At which biaxial strain in the (10-10) plane does the band gap of Zn5Se2S3 (R3m) reach 1.04 eV, within 0.02 eV? I answer this with LDA calculations in VASP 6.6.1. Only the settings -1.5, 0, +1.5 and +3 % can be calculated here.

The first run, at 0 %, gives 1.45 eV. That is too high, and from one run I cannot tell which way to go, so I make a second run at −1.5 %. It gives 1.47 eV. The last step went the wrong way, so I go to +1.5 % instead, which gives 1.25 eV. The last step went the right way but not far enough, so I go on to +3 %. It gives 1.05 eV. This falls within the tolerance, so I ended the search.